Which of 10 crystals that contain manganese has a Debye temperature of 353.4 K, to within 10.0 K? The Debye temperature is calculated for one candidate at a time, with SevenNet-l3i5 in SevenNet 0.13.0. From previous calculations we already know the volume per atom of each candidate. These values are collected in the following table.

```
candidate	structure	volume per atom (Å³)
MnFeCo3Ni3	P-4m2	11.007
MnAg3	Cu3Au type	17.281
MgMn2B2	Cmmm	10.045
Mn3Ga	Pm-3n	11.733
Mn3CoNiPt	P4mm	13.161
Ca3MnO4	P4/mmm	13.485
MnB2	P6/mmm	7.492
Mn3Zn4Ni	Cmmm	13.210
MnCoIr	Imma	13.754
MnCrSe2	P4/mmm	19.066
```

Previous work on crystals that contain manganese shows that a larger volume per atom mostly comes with a lower Debye temperature, which gives us a sensible order in which to try the candidates.

The search begins with MnCrSe2, for which the result is 259.0 K. The result is below the target, so we move to a crystal with a smaller volume per atom. We choose MnCoIr (13.754 Å³), which gives 354.6 K. The target of 353.4 K is met within the tolerance, so this is the crystal we wanted.